Here the task is to tune the biaxial strain in the (001) plane until the product of resistivity and mean free path of LuAu (CsCl type) is 11.174 ×10⁻¹⁶ Ω m², within 0.030 ×10⁻¹⁶ Ω m². The runs are done with PBEsol in the unnamed plane-wave code. Keep in mind that runs exist for -1.5, 0, +1.5 and +3 % only.

We start at 0 % and get 11.373 ×10⁻¹⁶ Ω m².

We are above the target. To find out which direction helps, we run at +1.5 % as well, which gives 11.460 ×10⁻¹⁶ Ω m².

The direction was wrong. A run on the other side, at −1.5 %, gives 11.195 ×10⁻¹⁶ Ω m².

This is within the tolerance, so the search ends here.